### Choosing among tin-doped crystals that contain arsenic by their maximum gaps near the Fermi level

We search 12 tin-doped crystals that contain arsenic for a maximum gap near the Fermi level of 0.671 eV, allowing 0.030 eV. The candidates are calculated one after another with PBE, using GPAW 26.7.0. From earlier calculations we know the change in volume per atom of each candidate. These values are collected below.

| candidate | crystal structure | defect | change in volume (%) |
|---|---|---|---|
| Al5SbAs4 | I-4 | Sn-doped, cell of 40 atoms | 0.24 |
| Al4Ga3As7 | R3m | Sn-doped, cell of 42 atoms | 1.92 |
| Ga3AsP2 | P3m1 | Sn-doped, cell of 24 atoms | 3.27 |
| B2SbAs | P-4m2 | Sn-doped, cell of 32 atoms | 1.54 |
| Al4SbAs2P | P3m1 | Sn-doped, cell of 32 atoms | 2.27 |
| Al2In2AsP3 | R3m | Sn-doped, cell of 32 atoms | 2.17 |
| Ga2AsP | R3m | Sn-doped, cell of 32 atoms | 2.56 |
| Al2Ga3As5 | R3m | Sn-doped, cell of 30 atoms | 2.73 |
| Al2AsP | P3m1 | Sn-doped, cell of 36 atoms | 1.46 |
| AlInAsP | Pm | Sn-doped, cell of 24 atoms | 2.09 |
| Al3InAs4 | P-43m | Sn-doped, cell of 32 atoms | 1.76 |
| AlGa2As3 | Cm | Sn-doped, cell of 24 atoms | 3.23 |

For tin-doped crystals that contain arsenic, earlier results show that change in volume per atom and maximum gap near the Fermi level mostly move in opposite directions: a larger change in volume per atom usually means a smaller maximum gap near the Fermi level. The choice follows from this.

1. First, Sn-doped AlInAsP is calculated. The result is 0.242 eV.
2. To bring the value up, we pick a crystal whose change in volume per atom is smaller: Sn-doped Al2AsP, at 1.46 %. The result is 1.088 eV.
3. The linear estimate from the last two results is a change in volume per atom of about 1.77 %. Of the crystals left, Sn-doped Al3InAs4, at 1.76 %, is nearest, and it gives 0.668 eV.

This is the crystal we were looking for, so the search ends here.